For Pb2CBr2O3 (P4/mbm), the pressure was sought at which the density equals 7.5 g/cm³, within 0.1 g/cm³. The answer was obtained from r2SCAN calculations in VASP 6.6.1. Runs can only be carried out at the following settings: 0, 2.5, 5 and 7.5 GPa.

First, a run at 0 GPa was made, giving 6.6 g/cm³. So far the value is too low. The next setting, 2.5 GPa, was picked on the side indicated by the fact that pressure raises the density, and it gave 6.9 g/cm³. A linear estimate from the last two runs puts the target at about 7.5 GPa, so the nearest setting available, 7.5 GPa, was used next. It gave 7.4 g/cm³. With this result the target of 7.5 g/cm³ is reached within the tolerance, and the search was ended after three runs.